Among 14 crystals of three elements, I looked for a Young's modulus of 325 GPa to within 10 GPa, calculating one candidate at a time with PET-OMat-S in UPET 0.3.1.

Before choosing, it helps to look at the volume per atom of the candidates, which earlier calculations have already supplied. The table below gathers them.

```
candidate  structure  volume per atom (Å³)
Si2Ge5C        P-42m                 19.63
TiTaSi4         F222                 14.45
Ti4SiN3     P6_3/mmc                 11.00
Cr2WSi6         C222                 12.55
GePb3C2           Pm                 23.46
Ti4Fe3Co       Im-3m                 12.96
HfFe4Mo       P6_3mc                 12.99
AgPd2Sn2        P3m1                 20.14
ZrSiS         P4/nmm                 17.13
Mn2FeNi         P2/m                 11.11
GaIn2As3       I-4m2                 27.66
NbMnBi2        P-3m1                 23.92
Fe3NiB4           Pm                  7.93
SrScGa8         C2/m                 20.37
```

For crystals of three elements, earlier results show a clear tendency: a larger volume per atom mostly comes with a lower Young's modulus. I let this guide the choice.

First up is TiTaSi4, with a Young's modulus of 281 GPa.

The value is too low, so the next candidate has a smaller volume per atom: Cr2WSi6, at 12.55 Å³, giving 329 GPa.

With this, the search is over: this crystal is the one I was after.